# Selecting from crystals of space group C2/m by minimum direct gap

We look among 11 crystals of space group C2/m for one with a minimum direct gap of 0.8 eV, within 0.1 eV. The minimum direct gap is calculated for one candidate at a time, with r2SCAN in VASP 6.6.1. We used structures relaxed with PBE.

The known mean atomic masses of the candidates are as follows.

| candidate | mean atomic mass (u) |
|---|---|
| Sc4GaInN6 | 37 |
| Mg4HfSiO8 | 31 |
| Na2LaLuS4 | 61 |
| Cd2SeS | 84 |
| MgGeO3 | 29 |
| HfSiSn2O8 | 48 |
| AlGaCu2O4 | 36 |
| K2LaLuS4 | 65 |
| Si3CO8 | 19 |
| ZrSiSn2O8 | 40 |
| AlInCu2O4 | 42 |

Earlier results for crystals of space group C2/m show that a higher mean atomic mass mostly goes with a smaller minimum direct gap. This guides the choice.

The search begins with AlGaCu2O4, which gives 1.7 eV. This is too high, so a crystal with a higher mean atomic mass is next: Na2LaLuS4, with 61 u. It gives 2.9 eV. The value for Na2LaLuS4 moved away from the target. Thus mean atomic mass is not the only factor. We go on. Since the value is too high, we try Cd2SeS. Its mean atomic mass of 84 u is higher. The result is 0.8 eV. It meets the target within the tolerance. The search ends after three runs.